We seek the share of Al replaced by Mn at which AlNi (CsCl type) has a maximum atomic spin moment of 3.20 μB, to within 0.01 μB. The answer comes from WC calculations run in FLEUR. Before these calculations, all structures had been relaxed with PBEsol. The accessible settings are limited to 25, 50, 75 and 100 %.

Starting at 75 %, the calculation returns 3.34 μB. The result lies above the target. A single run gives no direction, so the next run is at 100 %. This yields 3.37 μB. The value moved away from the target. A run on the opposite side, at 50 %, gives 3.20 μB. At 50 %, the value of 3.20 μB lies close enough to 3.20 μB. The search is complete after three runs.